We are given 13 point defects in crystals that contain gallium and need one with a defect formation energy of 3.693 eV, to within 0.090 eV. Candidates are calculated one by one using PBEsol in GPAW. For each candidate, the outward shift of the neighbours from earlier calculations is listed here.

| candidate | crystal structure | defect | mean outward shift of neighbours (Å) |
|---|---|---|---|
| Ga5CuSe8 | P-42m | Se vacancy (next to 3 Ga), cell of 27 atoms | −0.346 |
| Al5GaAs6 | P3m1 | As vacancy (site 6 of 6), cell of 35 atoms | −0.329 |
| NbVGa6 | C2/m | Ga vacancy (next to 8 Ga, 3 Nb and 1 V), cell of 23 atoms | −0.080 |
| Al2Ga3In2As7 | Cm | As vacancy (next to 3 Al and 1 In), cell of 27 atoms | −0.250 |
| GaInAs2 | R3m | In vacancy, cell of 27 atoms | −0.425 |
| MnGa4 | Im-3m | Mn-on-Ga antisite, cell of 30 atoms | 0.059 |
| CaGaGe | P6_3/mmc | Ca vacancy (next to 6 Ge), cell of 35 atoms | −0.040 |
| Ga4SnSe7 | Pc | Se vacancy (site 6 of 7), cell of 23 atoms | −0.396 |
| Ti2GaAs3 | P-6m2 | Ti vacancy, cell of 23 atoms | −0.183 |
| GaMoAs | Fmm2 | Mo vacancy, +0.8% biaxial strain in the (110) plane, cell of 26 atoms | −0.010 |
| Ga2TeS2 | I4_1md | Te-on-S antisite, cell of 30 atoms | 0.036 |
| Al5Ga2As7 | C2 | Ga vacancy, cell of 27 atoms | −0.267 |
| Al3Ga2As5 | R3m | Ga vacancy (site 1 of 2), cell of 29 atoms | −0.272 |

To guide the choice, we use a trend from earlier results for point defects in crystals that contain gallium: those with a larger outward shift of the neighbours mostly have a lower defect formation energy.

The first candidate is the Ca vacancy in CaGaGe, whose defect formation energy comes out as 2.613 eV. Too low, then. Next is the Ga vacancy in Al5Ga2As7, whose outward shift of the neighbours of −0.267 Å is smaller, and it yields 3.715 eV. Since this crystal meets the target, the search is complete after two runs.